The question is which of 13 crystals of space group P6/mmm has a volume per atom of 14.2 Å³, within 0.5 Å³. The volume per atom is calculated with optB86b-vdW in VASP 6.6.1, one candidate at a time. The mean atomic mass of each candidate, known in advance, is listed here.

| candidate | mean atomic mass (u) |
|---|---|
| LaNi5 | 72.06 |
| LaNi3Cu2 | 73.68 |
| TaB2 | 67.52 |
| YPt6B2 | 142.33 |
| SrGa2Ag3 | 91.78 |
| SrPt6B2 | 142.19 |
| SrGa2Ir3 | 133.95 |
| NbGa2 | 77.45 |
| SrGa2Pt3 | 135.38 |
| SrGa2Au3 | 136.33 |
| NbB2 | 38.18 |
| VB2 | 24.19 |
| LaIr3Ge2 | 143.47 |

Looking at earlier results for crystals of space group P6/mmm, the ones with a higher mean atomic mass mostly show a larger volume per atom, so the mean atomic mass serves as a guide in the choice.

First up is TaB2, with a volume per atom of 9.2 Å³. We are below the target, so I chose SrGa2Ir3, which has a higher mean atomic mass (133.95 u). The calculation gives 17.8 Å³. We are above the target, so I chose NbGa2, which has a lower mean atomic mass (77.45 u). The calculation gives 15.9 Å³. Too high. A lower mean atomic mass should help, so LaNi5 is next, with a mean atomic mass of 72.06 u, and it gives 14.0 Å³. So this crystal is the one, found after four runs.